My target is a mean nearest-neighbour distance of 2.5242 Å for NbW3Se6S2 (P3m1), with a tolerance of 0.0010 Å. I vary the biaxial strain in the (0001) plane and calculate each setting with r2SCAN+D3(BJ) in VASP. For this question I am limited to the settings 0, +1.2, +2.4 and +3.6 %, and I cannot place runs between them.

My first calculation was at 0 %. The result is 2.5056 Å. The value so far was too low. Since stretching a crystal usually moves its atoms apart, I moved to +1.2 %, on the side this points to, and obtained 2.5147 Å.

On a linear estimate through the last two runs, the target lies at about +2.5 %. I used +2.4 %, the nearest available, and obtained 2.5240 Å. This result lies within the tolerance, and I ended the search at this point.